## Selecting one of the crystals of four elements by maximum zone-centre phonon frequency without LO shift

This section searches 12 crystals of four elements for one with a maximum zone-centre phonon frequency without LO shift of 595.15 cm⁻¹ within 20.00 cm⁻¹. Each candidate's maximum zone-centre phonon frequency without LO shift is calculated in turn with PBE+D3(BJ), using GPAW 26.7.0.

Earlier calculations give the following values of volume per atom for the candidates.

| candidate | structure | volume per atom (Å³) |
|---|---|---|
| Mo4Te3Se4S | P3m1 | 20.9 |
| Li5GaTeN2 | P4/mmm | 15.1 |
| In4Te2SeS | P3m1 | 31.0 |
| GaCuTeSe | P-6m2 | 24.5 |
| HfSnSe3S | P3m1 | 24.1 |
| ZrHfSeS3 | P3m1 | 22.3 |
| Li2Be2SeC | P4mm | 10.7 |
| TaInSe2S2 | Pm | 23.3 |
| Cs2CaH2Cl2 | P4/mmm | 30.3 |
| CdHgI2Br2 | P-4m2 | 36.7 |
| Na4SrS2F2 | P4/mmm | 25.2 |
| WMoTe2Se2 | P-6m2 | 21.8 |

In earlier work on crystals of four elements, those with a larger volume per atom were mostly found to have a lower maximum zone-centre phonon frequency without LO shift. Candidates are picked with this in mind.

Na4SrS2F2 is taken first, and its maximum zone-centre phonon frequency without LO shift is 317.79 cm⁻¹. Since the result is below the target, Li5GaTeN2 is chosen next for its smaller volume per atom of 15.1 Å³. Its result is 828.01 cm⁻¹. Drawing a straight line through the two latest results gives a volume per atom of about 19.7 Å³. Mo4Te3Se4S, with 20.9 Å³, is the nearest of those remaining and gives 407.13 cm⁻¹. No crystal meeting the requirement was identified. The results gathered so far, together with the selection rule, indicate a volume per atom in the range 15.1 Å³ to 20.9 Å³. There is no untried candidate in that range. Of the crystals examined, Mo4Te3Se4S came nearest, at 407.13 cm⁻¹.